This section searches 14 crystals of space group F-43m for a maximum zone-centre phonon frequency without LO shift of 873.3 cm⁻¹, within 30.0 cm⁻¹. Calculations are done individually with the unnamed code, using r2SCAN. Values of mean nearest-neighbour distance for each candidate, from earlier calculations, are listed below.

| candidate | mean nearest-neighbour distance (Å) |
|---|---|
| SiSn6O8 | 1.938 |
| TiTaRuW | 2.723 |
| Al5CuSe8 | 2.439 |
| SiPb6O8 | 1.999 |
| Cu6SiO8 | 1.816 |
| HfSiO4 | 1.671 |
| Li2CdPt | 2.738 |
| MgZrTlAg | 2.998 |
| AlAgPtRu | 2.680 |
| BaSrHfTiO6 | 2.160 |
| TiNbRhMo | 2.730 |
| SiGe6O8 | 1.820 |
| TiNiWMo | 2.661 |
| Mn2AlCo | 2.558 |

Earlier results show that maximum zone-centre phonon frequencies without LO shift of crystals of space group F-43m mostly fall as their mean nearest-neighbour distances rise. The choice of candidates follows this.

First run: AlAgPtRu, with a maximum zone-centre phonon frequency without LO shift of 250.8 cm⁻¹. Below target. Next is SiGe6O8, with a smaller mean nearest-neighbour distance (1.820 Å). Result: 867.6 cm⁻¹. The result matches the target, which identifies this crystal as the one sought and ends the search.